### Pressure required for a target density in Al2BN3 (P6_3mc)

For Al2BN3 (P6_3mc), the pressure is varied until the density is within 0.008 g/cm³ of 3.410 g/cm³. The runs use PET-MAD-S 1.6 in UPET. The available settings are limited to 0, 4, 8 and 12 GPa.

At 12 GPa, the first calculation gives 3.459 g/cm³.
The value so far is too high. Since pressure raises the density, the next setting is 4 GPa, which gives 3.357 g/cm³.
Fitting a straight line to the last two results puts the target near 8.2 GPa. The run is made at 8 GPa, the nearest available setting, giving 3.409 g/cm³.
With this result the target of 3.410 g/cm³ is met within the tolerance, after three runs in total.